### Finding a crystal with a given cohesive energy among crystals that contain oxygen

The aim is to find which of 9 crystals that contain oxygen has a cohesive energy of 0.903 eV/atom, within 0.060 eV/atom. The cohesive energy is calculated with Hartree-Fock in VASP 6.6.1, one candidate at a time. The calculations start from structures that had previously been relaxed with r2SCAN.

The mean atomic mass of each candidate is known beforehand and appears in the table below.

```
candidate     structure  mean atomic mass (u)
MgO            wurtzite                    20
MgAs2O6            C2/m                    30
AlCuO2             R-3m                    31
AlSbO3              R3m                    39
Ca2CdO3           P-3m1                    40
Rb2O       antifluorite                    62
SrCd2O3            Immm                    60
CaBiAsO6           P312                    47
Sr2SiGeO6         Fm-3m                    37
```

Earlier results for crystals that contain oxygen show that those with a higher mean atomic mass mostly have a lower cohesive energy. This trend guides the choice of the next candidate.

Starting with SrCd2O3, we obtain 2.015 eV/atom. To bring the value down toward the target, we move to a higher mean atomic mass with Rb2O, whose mean atomic mass is 62 u. Its result is 0.926 eV/atom. This crystal meets the requirement, and the search is complete after two runs.